The aim is to establish, by PBE calculations in GPAW 26.7.0, the pressure at which the minimum direct gap of Ga3AlN4 (P3m1) equals 2.6 eV to within 0.1 eV. The settings that can be calculated are 0, 5, 10 and 20 GPa. Values in between cannot be run.

A first calculation at 0 GPa yields 2.0 eV. Starting from an extreme setting produced a value that is too low, so every remaining candidate lies on the opposite side. Running 5 GPa next yields 2.2 eV. That was in the right direction but short of the target. Going further, to 10 GPa, gives 2.4 eV. Still short of the target, though moving towards it. At 20 GPa, further on, the result is 2.6 eV. The value falls within tolerance, which concludes the search after four runs.

For reference, all runs are tabulated below in chronological order.

\begin{tabular}{lr}
\hline
pressure (GPa) & minimum direct gap (eV) \\
\hline
0 & 2.0 \\
5 & 2.2 \\
10 & 2.4 \\
20 & 2.6 \\
\hline
\end{tabular}